**Screening of crystals that contain niobium for a target mean nearest-neighbour distance**

A mean nearest-neighbour distance of 2.332 Å, within 0.020 Å, is the target for a search among 12 crystals that contain niobium. Each candidate is calculated in turn with MACE-MPA-0 in MACE.

For every candidate, the mean atomic mass is available in advance, as listed here.

\begin{tabular}{lr}
\hline
candidate & mean atomic mass (u) \\
\hline
TiNbPC (P4/mmm) & 45.94 \\
Ta2NbV3N6 (P-6) & 57.64 \\
Zr3NbC4 (R-3m) & 51.83 \\
NbMoB4 (Pmmm) & 38.68 \\
TaNbMo6 (P4/mmm) & 106.19 \\
TaNb2VO10 (P1) & 41.26 \\
NbP (WC type) & 61.94 \\
NbMoN2 (I4\_1/amd) & 54.22 \\
TiNbO4 (Pc) & 34.13 \\
TaNb3Al4O16 (Immm) & 34.32 \\
Ti3Nb2N5 (I4/mmm) & 39.94 \\
Nb2V2CN3 (Imm2) & 42.72 \\
\hline
\end{tabular}

For crystals that contain niobium, earlier results indicate that the mean nearest-neighbour distance is mostly larger where the mean atomic mass is higher. Candidates are chosen accordingly. Calculation of the first candidate, Nb2V2CN3, yields 2.124 Å. A higher mean atomic mass is sought because the last value is too low. The candidate NbP (61.94 u) is taken and gives 2.518 Å. By linear estimate, the target corresponds to a mean atomic mass of about 52.87 u. The next candidate is therefore Zr3NbC4, whose mean atomic mass is 51.83 u. It gives 2.322 Å. This crystal is therefore the one sought, and the search ends after three runs.